## Ba2NbFeO6 (P4/mmm): setting the strain normal to the plane by adjusting the biaxial strain in the (001) plane

The aim was a strain normal to the plane of -2.726 % for Ba2NbFeO6 (P4/mmm), within 0.300 %, by adjusting the biaxial strain in the (001) plane. All runs were CHGNet 0.3.0 calculations in the chgnet package. Bear in mind that the only settings available for runs are -3, -1.5, +1.5 and +3 %.

To begin with I did a run at -1.5 % and got 1.442 %.

Because a crystal that is stretched in a plane usually gets thinner across it, a value that is too high tells you which side of the range to search. I therefore went to +3 % and got -2.678 %.

That falls within the tolerance, so no further runs were needed.